**Crystals of space group P3m1: identification of a crystal with a target volume per atom**

Target: a volume per atom of 28.434 Å³, within 0.600 Å³. Candidates: 10 crystals of space group P3m1. Method: AM05 in VASP 6.6.1, one candidate per run.

The following table lists the candidates with their mean atomic masses, which are known beforehand.

```
candidate    mean atomic mass (u)
AlIn2N3                      49.8
HfSiC2                       57.6
InAuS2                       94.0
MgZn3O4                      35.6
Ti3Ta2Nb3C4                  69.4
CdPb2SeS2                   111.7
InAuTe2                     141.7
Al6CoNi3                     39.7
MgZnSe2                      61.9
InAuSe2                     117.4
```

In earlier results for crystals of space group P3m1, mean atomic mass and volume per atom mostly increase together. Candidates are chosen accordingly.

The first candidate is InAuS2. Its volume per atom comes out as 25.255 Å³. The result falls short of the target. The next candidate has a higher mean atomic mass: CdPb2SeS2 (111.7 u), which gives 24.592 Å³. With CdPb2SeS2 the deviation increased, against the expected trend. The mean atomic mass alone does not account for the result, so further runs follow. Since the value is below the target, InAuSe2 is chosen next for its higher mean atomic mass of 117.4 u. It yields 28.024 Å³. With 28.024 Å³, InAuSe2 meets the target. No further candidates are calculated.